Tuning the strain along [100] under uniaxial stress to reach a chosen mean nearest-neighbour distance for SrCaZn5Ni5 (Cmm2)

Task: find the strain along [100] under uniaxial stress that gave SrCaZn5Ni5 (Cmm2) a mean nearest-neighbour distance of 2.5315 Å, to within 0.0005 Å. The calculations were done with TPSS in VASP 6.6.1. Only -3, -1.5, 0, +1.5 and +3 % were open to calculation, so the answer had to be chosen from among these values.

We began at 0 % and obtained 2.5404 Å. As the first value was too high and its trend unknown, a second run was made at -3 %, which gave 2.5415 Å. That step moved away from the target, so we turned to +3 %, on the other side, and obtained 2.5315 Å. This fell within the tolerance, so the search was complete after three runs.